Using Quantum ESPRESSO 7.5 at the LDA level, we searched for the biaxial strain in the (0001) plane giving Al2Ga2InN5 (R3m) a band gap of 1.561 eV, within 0.020 eV. We can carry out calculations at -2, -1, 0, +1 and +2 %, and at no other settings.

The run at −1 % comes out at 1.745 eV.

Too high, but a single run gives no direction, so we added a run at +1 %. It gives 1.555 eV. That is within the tolerance of the target, so the search stops here.